Searching crystals of space group I-42m that contain tellurium for a chosen density

Which of 13 crystals of space group I-42m that contain tellurium has a density of 5.9 g/cm³, within 0.1 g/cm³? We calculate the density for one candidate at a time, with PET-OMAD-S in UPET 0.3.1. The table gives the known mean atomic mass of each candidate.

```
candidate   mean atomic mass (u)
NbCu3Te4                      99
NaAg2SbTe4                   109
NaNbAg2Te4                   105
Ag2HgSiTe4                   119
Cu2HgPbTe4                   131
TiCu2HgTe4                   111
MgAg2SnTe4                   109
CsAg2SbTe4                   123
Au2HgSiTe4                   142
CdCu2SiTe4                    97
GaIn3Te4                     116
CdCu2GeTe4                   103
Pt4TeS3                      126
```

Earlier results hold a useful hint for crystals of space group I-42m that contain tellurium. Those with a higher mean atomic mass tend to have a higher density. So the mean atomic mass guides the search. The search begins with NbCu3Te4, which gives 6.2 g/cm³. This is too high. So we pick a crystal with a lower mean atomic mass: CdCu2SiTe4, with 97 u. It gives 5.9 g/cm³. With this crystal the search is complete.